## Target band gap for GaAlP2 (R3m): search over biaxial strain in the (11-20) plane

This search targets a band gap of 1.71 eV, within 0.02 eV, for GaAlP2 (R3m), varying the biaxial strain in the (11-20) plane. All runs use MS2 in VASP. The geometries used here had been relaxed with PBEsol. Calculations are available only at the following settings: -2.25, -1.5, -0.75 and 0 %.

Starting at -2.25 %, the calculation returns 1.53 eV. The first run used the extreme setting at one end of the available range, and its value was already too low. Only settings on one side of it could therefore raise the value, and the next run used -0.75 %, which gave 1.84 eV. The linear estimate from the last two runs is about -1.38 %. The run is made at -1.5 %, the nearest available setting, and gives 1.70 eV. This lies within the tolerance of the target value, and the search ends here.